**Locating the strain along [100] under uniaxial stress that yields a desired volume per atom for La2ScAlO6 (I4/m)**

For La2ScAlO6 (I4/m), we vary the strain along [100] under uniaxial stress until the volume per atom matches 12.280 Å³ to within 0.010 Å³, calculated with MACE-MPA-0 in MACE 0.3.16. Calculations are available only at -2, -1, 0, +1 and +2 %.

A first calculation at -1 % returns 12.157 Å³. 0 % is chosen next because the value is too low and stretching a crystal usually gives it more volume. This run gives 12.216 Å³.

A straight line through the last two runs reaches the target at about +1.1 %. The nearest available setting, +1 %, gives 12.276 Å³. The result is close enough to the target of 12.280 Å³, so no further runs are needed.